# Pressure and the lattice parameter c of Ga2TeSe (P3m1)

At which pressure does the lattice parameter c of Ga2TeSe (P3m1) reach 30.4662 Å, within 0.1000 Å? Calculations with PBE+D3(BJ) in GPAW 26.7.0 answer this. We can compute results at 0, 2, 4, 6 and 8 GPa, and at no other setting.

The search begins at 0 GPa, with a result of 32.4032 Å. The value so far is too high. It is known that pressure usually shortens the lattice parameters. The next run therefore used 2 GPa and gave 31.4192 Å. Drawing a straight line through the last two results gives about 3.9 GPa. The run at 4 GPa, the nearest setting, yields 30.8556 Å. By a linear estimate from the last two runs, the target lies near 5.4 GPa. The closest setting is 6 GPa. Its result is 30.4642 Å. This is within the tolerance, and the search ends.